Target: a lattice parameter c of 8.56 Å for Si4C (C2/m), within 0.01 Å. Setting varied: pressure. Method: PET-OMAD-S in UPET. Values are available at 0, 3, 6 and 9 GPa. Other settings have no entries.

At 0 GPa, the first run gives 8.68 Å. Because pressure usually shortens the lattice parameters, a value that is too high calls for a move to 6 GPa. The run with 6 GPa gives 8.56 Å. This matches the target of 8.56 Å within the tolerance. The search stops after two runs.